The question here is which of 9 crystals that contain magnesium has a formation energy of −1.1582 eV/atom, within 0.0900 eV/atom. The formation energy is calculated for one candidate at a time with PBE in VASP.

As a starting point, the workflow draws on earlier calculations of the mean nearest-neighbour distance, listed here for every candidate.

```json
[
  {"candidate": "MgGa2N2F2", "structure": "F-43m", "mean nearest-neighbour distance (Å)": 2.00},
  {"candidate": "LaMg2TaO6", "structure": "R-3", "mean nearest-neighbour distance (Å)": 2.06},
  {"candidate": "Mg3ZnO4", "structure": "P2_1/m", "mean nearest-neighbour distance (Å)": 2.12},
  {"candidate": "Mg2CdCu3O6", "structure": "P3m1", "mean nearest-neighbour distance (Å)": 2.15},
  {"candidate": "Mg4SiSnO8", "structure": "P2/m", "mean nearest-neighbour distance (Å)": 1.96},
  {"candidate": "MgMnTeO", "structure": "Pm", "mean nearest-neighbour distance (Å)": 2.30},
  {"candidate": "MgHgTe2", "structure": "P3m1", "mean nearest-neighbour distance (Å)": 2.84},
  {"candidate": "MgNb2O6", "structure": "Cmmm", "mean nearest-neighbour distance (Å)": 1.96},
  {"candidate": "LaMg2", "structure": "Cmcm", "mean nearest-neighbour distance (Å)": 3.34}
]
```

Among crystals that contain magnesium, earlier results show that those with a larger mean nearest-neighbour distance mostly have a higher formation energy. This guides the choice of the next candidate.

Starting the search, MgMnTeO is calculated first and gives −0.9570 eV/atom.

Since the result lies above the target, a crystal with a smaller mean nearest-neighbour distance is taken next: Mg2CdCu3O6, at 2.15 Å, which gives −1.2175 eV/atom.

The result matches the target of −1.1582 eV/atom within the tolerance, so the search stops with this crystal.